### Pressure and the volume per atom of Sn (diamond)

We seek the pressure that brings the volume per atom of Sn (diamond) to 33.289 Å³, within 0.200 Å³, using PBEsol calculations in Quantum ESPRESSO. Only the settings 0, 2, 4 and 6 GPa are available for calculation.

First run, at 0 GPa: 34.822 Å³. It is known that pressure lowers the volume per atom. With the value too high, the search moves to 4 GPa, which gives 32.129 Å³. A straight line through the last two runs reaches the target at about 2.3 GPa. The nearest available setting is 2 GPa, which gives 33.327 Å³. The target is 33.289 Å³, and this result is within the tolerance. Total: three runs.